## Setting the volume per atom of WS2 (P6_3/mmc) by biaxial strain in the (0001) plane

For WS2 (P6_3/mmc), we look for the biaxial strain in the (0001) plane that brings the volume per atom to 16.8 Å³, to within 0.1 Å³, using GFN1-xTB calculations in tblite 0.8.0. For this, the options are -3, -2, -1 and 0 %, with nothing outside that list.

We start at 0 %, which gives 17.1 Å³. -2 % comes next, because the value is too high and stretching a crystal usually gives it more volume. This run gives 16.5 Å³. Drawing a straight line through the last two results puts the target near -1.0 %. We run the nearest available setting, -1 %, and get 16.8 Å³. Close enough to 16.8 Å³, so no further runs are needed.